The question was which share of Te replaced by Se brings the density of LiZnPTe4 (I-4) to 4.72 g/cm³, give or take 0.04 g/cm³. I answered it with PBEsol runs in GPAW 26.7.0. We can only run it at 0, 25, 50, 75 and 100 %.

The starting point was 100 %, which gave 4.11 g/cm³. Since the first setting sits at the edge of the range and fell short, only one direction is open. I ran 50 % next. The result is 4.53 g/cm³. A linear estimate from the last two runs puts the target near 27 %. I used 25 %, the closest setting available. The result was 4.74 g/cm³. This lies within the tolerance of the target. The search took three runs.

This table sums up the runs above, in order.

```
share replaced (%)  density (g/cm³)
100                            4.11
50                             4.53
25                             4.74
```